This entry searches 8 crystals of two elements for a minimum direct gap of 1.5 eV within 0.1 eV, calculating one candidate at a time by SCAN in GPAW 26.7.0. The structures used here had been relaxed beforehand with PBEsol, not with the method of the calculations themselves. Known beforehand is the mean atomic mass of each candidate. It is listed here.

```
candidate	structure	mean atomic mass (u)
GeO2	P3_121	34.88
Mg3P2	P-3m1	26.97
Si3N4	P6_3/m	20.04
BaS3	P-42_1m	58.38
Mg3Sb2	P-3m1	63.29
MgS3	P-42_1m	30.12
Si5Sn	P3m1	43.19
Mg3As2	P-3m1	44.55
```

The choice is guided by a trend seen earlier for crystals of two elements. Where the mean atomic mass is higher, the minimum direct gap is mostly smaller. Si3N4 comes first and gives 5.2 eV. Since the result lies above the target, I choose a candidate with a higher mean atomic mass. It is BaS3 (58.38 u), and the result is 1.8 eV. A straight line through the last two results puts the target at a mean atomic mass of about 61.76 u. Of the candidates left, Mg3Sb2 comes nearest with 63.29 u, and it gives 1.5 eV. The search is complete after three runs, since this is the crystal sought.